For NaInS2 (R-3m), the share of In replaced by Sc was sought at which the calculated maximum zone-centre vibration frequency equals 310.43 cm⁻¹ within 5.00 cm⁻¹. All runs used PBEsol in VASP 6.6.1. Runs are restricted to 0, 33.3, 66.7 and 100 %.

The first run, at 33.3 %, gives 295.10 cm⁻¹. To see which way to move from a value that is too low, the setting is changed to 0 %, where the result is 284.05 cm⁻¹. A linear estimate from the last two points puts the target near 79 %, so the next run is at 66.7 %, the closest available setting. It yields 321.64 cm⁻¹. For the neighbouring settings 33.3 % and 66.7 %, the results lie on either side of 310.43 cm⁻¹, yet neither is close enough. The search therefore ends without a match. The nearest result, 321.64 cm⁻¹, belongs to 66.7 %, and a linear estimate puts the target at about 53 %.